**Finding the biaxial strain in the (001) plane that gives CoCu2SnS4 (Fmm2) the volume per atom we want**

The question was at which biaxial strain in the (001) plane the volume per atom of CoCu2SnS4 (Fmm2) reaches 19.17 Å³, within 0.01 Å³. I answered it with PET-OMat-S+D3(BJ) calculations in UPET. The setup allows runs at -1, 0, +1 and +2 %, but not at any other setting.

The run at 0 % came first, with 19.01 Å³. With the current value too low, and given that stretching a crystal usually gives it more volume, the sensible next step was +1 %. It produced 19.11 Å³. Going by a straight line through the last two points, about +1.6 % should hit the target. The nearest setting, +2 %, gave 19.17 Å³. With that, the target of 19.17 Å³ is met within the tolerance, and the search is done.

All of the runs above are collected here in the order I ran them.

| strain (%) | volume per atom (Å³) |
|---|---|
| 0 | 19.01 |
| 1 | 19.11 |
| 2 | 19.17 |